Searching among crystals that contain copper for a chosen mean nearest-neighbour distance

Using VASP with PBEsol, we calculate the mean nearest-neighbour distance of 11 crystals that contain copper one at a time, until one reaches 1.6752 Å within 0.0300 Å.

The table below lists the mean atomic mass of each candidate, which is already known.

```
candidate	mean atomic mass (u)
InCuAg2 (I-4m2)	98.5
InCu3 (P-3m1)	76.4
Al5Ni2CuPtIr (Cm)	70.3
ZnCd3Cu4Ag4 (Pmm2)	90.7
Cr2CuSe4 (spinel)	69.1
Zn3Cu2O5 (R3m)	40.3
InCuSi2O6 (C2/c)	33.1
CuTe (P6_3mc)	95.6
Cd2CuO3 (Immm)	56.1
NiCu (P-3m1)	61.1
CdCu2PbTeS3 (Cm)	83.8
```

Among crystals that contain copper, a higher mean atomic mass has mostly gone together with a larger mean nearest-neighbour distance in earlier results. This helps us decide which candidate to try next.

For Zn3Cu2O5, the first crystal we calculate, the mean nearest-neighbour distance is 1.9515 Å. Since the value is too high, the next candidate should have a lower mean atomic mass. We take InCuSi2O6, with 33.1 u, which gives 1.6869 Å. That matches the target of 1.6752 Å, so this is the crystal we wanted, and the search is complete after two runs.